The task: find, among 12 crystals that contain selenium, one with a Debye temperature of 235.98 K, to within 5.00 K. Each candidate is calculated separately with Stillinger-Weber in LAMMPS.

Each candidate's volume per atom has been calculated before. The values are listed below.

<table>
<tr><th>candidate</th><th>structure</th><th>volume per atom (Å³)</th></tr>
<tr><td>Zn5HgTe3Se3</td><td>P3m1</td><td>26.215</td></tr>
<tr><td>Zn2CdTe2Se</td><td>I-4m2</td><td>28.131</td></tr>
<tr><td>Cd8Te6SeS</td><td>Cm</td><td>31.906</td></tr>
<tr><td>Hg5Te4Se</td><td>I-4m2</td><td>32.538</td></tr>
<tr><td>Zn6Cd2TeSeS6</td><td>Pm</td><td>22.529</td></tr>
<tr><td>Zn2CdTeSe2</td><td>P3m1</td><td>26.242</td></tr>
<tr><td>Zn4Te3Se</td><td>P-43m</td><td>26.892</td></tr>
<tr><td>Zn6TeSe2S3</td><td>P3m1</td><td>22.499</td></tr>
<tr><td>Cd3HgTeSe3</td><td>P3m1</td><td>29.116</td></tr>
<tr><td>Zn5HgSe2S4</td><td>P3m1</td><td>21.674</td></tr>
<tr><td>Zn2Cd2SeS3</td><td>Fmm2</td><td>23.007</td></tr>
<tr><td>Zn3CdTeSe3</td><td>R3m</td><td>25.414</td></tr>
</table>

We use a trend from earlier results. In crystals that contain selenium, the Debye temperature is mostly lower when the volume per atom is larger.

First candidate: Zn6TeSe2S3. Result: 323.61 K.

Too high. We move to a larger volume per atom and pick Zn2CdTe2Se, whose volume per atom is 28.131 Å³. This gives 224.40 K.

A straight line through the last two results reaches the target at a volume per atom near 27.474 Å³. The closest candidate still left is Zn4Te3Se (26.892 Å³), which gives 239.13 K.

The result is within the tolerance of the target. We have found the crystal.